The task is to find, among 14 crystals that contain silicon, one with a Young's modulus of 296.51 GPa ± 10.00 GPa. The candidates are calculated one after another with PET-MAD-S 1.6 in UPET.

The volume per atom of each candidate is known from earlier calculations and is listed below.

| candidate | structure | volume per atom (Å³) |
|---|---|---|
| Hf2SiC | Pmn2_1 | 16.15 |
| SiGe | R3 | 19.42 |
| WSiGe2O8 | Cmm2 | 9.54 |
| ZrSi4C5 | Imm2 | 11.39 |
| HfTiV2Si4 | Pmmm | 14.27 |
| Li2CdSiSe4 | I-4 | 24.25 |
| TaSi4C5 | P3m1 | 11.10 |
| Si2GeSn2C3 | Cm | 15.71 |
| LaPt2SiGe | Pmm2 | 18.87 |
| CdAg2SiSe4 | I-4 | 25.75 |
| ZrV3Si4 | Pm | 14.10 |
| Al4SiC2 | R3m | 13.69 |
| ZrWSi4 | C2/m | 15.07 |
| Si9Ge | Cm | 20.40 |

For crystals that contain silicon, earlier results suggest that a larger volume per atom usually comes with a lower Young's modulus, so the choice follows that trend.

1. For CdAg2SiSe4, chosen first, the result is 33.95 GPa.
2. A candidate with a smaller volume per atom should bring the value up. The next one is ZrV3Si4, whose volume per atom is 14.10 Å³, and it gives 256.64 GPa.
3. A linear estimate places the target near a volume per atom of 12.01 Å³. The next candidate is ZrSi4C5 (11.39 Å³), the closest of those remaining, with a result of 296.69 GPa.

This matches the target of 296.51 GPa within the tolerance. The crystal sought has been found.